At which pressure does the lattice parameter b of AlIn4P5 (Imm2) come to 20.2392 Å, within 0.0300 Å? This is answered with PBEsol in CP2K. Values can be obtained at 0, 2, 4, 6 and 8 GPa, but not in between.

Starting at 0 GPa, the value is 20.5839 Å. The next run uses 4 GPa and gives 20.2391 Å. This choice follows from the last result, which was too high, and from the fact that pressure usually shortens the lattice parameters. With 20.2391 Å at 4 GPa, the target of 20.2392 Å is reached.